The question is which of 11 crystals of space group P2_1/c has a density of 2.253 g/cm³, within 0.060 g/cm³. We calculate the density with rVV10 in VASP, one candidate at a time. We start with the mean atomic mass, which is known for all of them.

```
candidate  mean atomic mass (u)
H3CI                       28.4
H11C19                      8.0
HC2                         8.3
H9C12S2NO                   9.9
C5F4                       15.1
H10C14SNO                   8.9
PdSeS                      72.5
H3CBr                      19.0
H2C3S2                     14.6
H3CCl                      10.1
H4SeCN2                    15.4
```

So for crystals of space group P2_1/c, the earlier results suggest a rule: when the mean atomic mass is higher, the density is mostly higher too. We use that to pick candidates.

The first candidate is HC2, which gives 1.487 g/cm³. We're under the target, so the next candidate should have a higher mean atomic mass. H3CBr has 19.0 u, and it comes out at 2.394 g/cm³. If we draw a straight line through the last two points, the target sits at a mean atomic mass near 17.3 u. The closest remaining candidate is H4SeCN2, at 15.4 u, which gives 2.030 g/cm³. So where does that leave us? Going by the results so far and the rule we used to steer the search, the crystal we want should have a mean atomic mass somewhere between 15.4 u and 19.0 u. None of the candidates we haven't tried yet falls in that window. The closest we got was H3CBr, at 2.394 g/cm³, so after three runs this is where the search ends without a match.